The pressure is sought at which TaVO4 (Cmmm) has a maximum atomic spin moment of 1.58 μB within 0.01 μB. Each run is a PBEsol calculation in VASP 6.6.1. The choice of setting is restricted to 0, 5, 10, 15 and 20 GPa.

Starting at 10 GPa gives 1.61 μB. Too high, with no direction known from one run. A second run at 20 GPa gives 1.55 μB.

The last two runs, joined by a straight line, reach the target at about 15.0 GPa. The run at 15 GPa, the nearest setting, yields 1.58 μB. This meets the target within the tolerance, and no further runs are needed.